For SiC (P6_3mc), we look for the biaxial strain in the plane normal to [001] that gives a pressure of 23.17 GPa (within 1.00 GPa). Calculations with r2SCAN in the unnamed code will tell us. Keep in mind that we cannot pick any setting we like. Runs exist for -4.99, -4.49, -1.54 and +0.22 % and nothing else.

Our starting point is −4.99 %. There the value is 25.60 GPa. So far the value is too high. Since stretching a crystal lowers the pressure in it, the search moves to −1.54 %. That run gives 6.87 GPa. From a straight line through the last two results, we expect the target near −4.54 %. The nearest setting on offer is −4.49 %. There we get 22.58 GPa. That meets the tolerance. No further runs are needed.